**Searching crystals of space group I-4m2 for a target density**

One at a time, 11 crystals of space group I-4m2 are calculated with PET-MAD-S 1.6 in UPET 0.3.1 until one gives a density of 6.57 g/cm³ within 0.08 g/cm³. Known values of mean atomic mass for all candidates are given in the following table.

```
candidate	mean atomic mass (u)
Ga2InBi2P	117.2
GaGeBiS4	68.5
In5SbAs2P2	90.8
LaTaO4	64.0
Mg3SeS2	36.0
Ge3SnPb2	125.2
MgHg4Te5	146.5
Ga2InSb2P	88.1
Ga2InAs2P	72.5
W4BS	129.7
GeBi2Te4	143.0
```

For crystals of space group I-4m2, earlier results show that a higher mean atomic mass mostly goes with a higher density. This trend guides the choice of the next candidate.

1. Starting with In5SbAs2P2 yields 5.29 g/cm³.
2. Next is Ga2InBi2P, whose mean atomic mass of 117.2 u is higher. Its result is 6.55 g/cm³.

This crystal is the one sought, and the search ends after two runs.